This search seeks the biaxial strain in the (100) plane for which HfO2 (P2_1/c) has a volume per atom of 11.664 Å³, with a tolerance of 0.050 Å³. Each run is a PET-OMat-S calculation performed in UPET 0.3.1. Within this study, a crystal can be evaluated at -3, -1.5, 0, +1.5 and +3 % only.

The initial setting is +3 %. This gives 12.131 Å³. So far the value is too high. It is known that stretching a crystal usually gives it more volume. The search therefore moves to +1.5 %, and the result is 11.898 Å³.

Drawing a straight line through the two most recent points, one expects the target at roughly 0.0 %. The run at 0 %, the nearest available setting, gives 11.672 Å³. This is within the tolerance around the target, and no further runs are needed. The search required three runs in total.